The minimum direct gap of GaAlSb2 (P-4m2) is to be brought to 0.277 eV, within 0.005 eV, by adjusting the biaxial strain in the (001) plane. All runs use LDA in FLEUR. All calculations start from geometries previously relaxed with PBE. The runs were restricted to -3, -2, -1 and 0 %, and no other settings can be evaluated.

The first run, at 0 %, gives 0.172 eV. An extreme setting was used for the first run, and the resulting value fell short of the target. The remaining settings all lie on one side of it. Of these, -1 % came next and gave 0.212 eV.

From the last two runs, a linear estimate puts the target at approximately -2.6 %. The nearest setting that can be used is -3 %, which gives 0.280 eV. The target is thereby reached within the tolerance, which ends the search after a total of three runs.